# Identifying a crystal with a required band gap among crystals that contain magnesium

Which of 15 crystals that contain magnesium has a band gap of 1.24 eV within 0.30 eV? To answer this, candidates were calculated one after another using r2SCAN as implemented in GPAW 26.7.0. The structures employed here were taken from earlier relaxations performed with PBE. For all candidates, the mean atomic mass is available beforehand, as listed below.

```
candidate     structure  mean atomic mass (u)
MgSiAs2           I-42d                  50.6
SrMgTaAlO6        F-43m                  41.6
Mg3Cd          P6_3/mmc                  46.3
Mg2ZrHfO6            R3                  41.4
MgZn4GaOs2         R-3m                  92.0
MgF2           fluorite                  20.8
MgAgSb           P4/nmm                  84.6
MgSiP2             R-3m                  28.6
Mg2TaAlO6         Fm-3m                  35.3
K2MgZnF6          Fm-3m                  28.2
SrMgF4           P4/mmm                  31.3
CaMg3F8           Pm-3m                  22.1
MgZnSe2            P3m1                  61.9
MgZnO2             Cmmm                  30.4
MgZn2       cubic Laves                  51.7
```

Among crystals that contain magnesium, a higher mean atomic mass has in earlier results mostly gone with a smaller band gap. The selection of candidates was guided accordingly.

We began with MgF2, obtaining a band gap of 7.09 eV. As the result exceeds the target, we turned to MgZnSe2, whose mean atomic mass is higher (61.9 u). The calculated value is 2.12 eV. The value lies above the target. The next candidate, MgAgSb, has a higher mean atomic mass of 84.6 u and yields 0.00 eV. The search ended without success. Judging from the values already computed and from the rule by which candidates were chosen, a suitable crystal would have its mean atomic mass in the range 61.9 u to 84.6 u. No remaining candidate meets this condition. Of those calculated, MgZnSe2 came closest, at 2.12 eV.